Among 12 films with (10-10) faces, we look for one with an ionisation energy of 6.8 eV ± 0.2 eV. Candidates are calculated one by one with HSE06 in VASP. Structure relaxation had been done beforehand with PBEsol. From earlier calculations, the candidates have the following band gaps:

<table>
<tr><th>candidate</th><th>crystal structure</th><th>film</th><th>band gap (eV)</th></tr>
<tr><td>Al2S3(10-10)</td><td>R-3c</td><td>5.2 Å</td><td>4.0</td></tr>
<tr><td>LiBr(10-10)</td><td>wurtzite</td><td>14.3 Å</td><td>6.1</td></tr>
<tr><td>SnC(10-10)</td><td>wurtzite</td><td>15.4 Å, H-capped</td><td>2.5</td></tr>
<tr><td>Li3P(10-10)</td><td>P6_3/mmc</td><td>3.6 Å</td><td>1.5</td></tr>
<tr><td>MgO(10-10)</td><td>wurtzite</td><td>5.7 Å</td><td>4.4</td></tr>
<tr><td>InN(10-10)</td><td>wurtzite</td><td>12.3 Å</td><td>0.9</td></tr>
<tr><td>InSb(10-10)</td><td>wurtzite</td><td>8.0 Å</td><td>1.3</td></tr>
<tr><td>Na2LiBi(10-10)</td><td>–</td><td>9 Å, Li at the surface</td><td>0.3</td></tr>
<tr><td>BP(10-10)</td><td>wurtzite</td><td>5.5 Å</td><td>1.7</td></tr>
<tr><td>Ge(10-10)</td><td>P6_3/mmc</td><td>3.5 Å, H-capped</td><td>2.2</td></tr>
<tr><td>SiGe5C6(10-10)</td><td>P31m</td><td>9.5 Å</td><td>0.9</td></tr>
<tr><td>Sc2GaInO6(10-10)</td><td>P-3m1</td><td>8.7 Å</td><td>3.4</td></tr>
</table>

In earlier results on films with (10-10) faces, the ionisation energy was mostly higher for those with a larger band gap. This trend guides the choice.

1. The first calculation, for Li3P(10-10), gives an ionisation energy of 3.5 eV.
2. The last result is below the target, so LiBr(10-10) follows, whose band gap of 6.1 eV is larger. It yields 7.9 eV.
3. A straight line through the last two results puts the target at a band gap of about 4.9 eV. Of the remaining candidates, MgO(10-10) comes nearest (4.4 eV) and gives 6.7 eV.

With this result, the crystal fits the target of 6.8 eV, and no further candidates are needed. The search took three runs.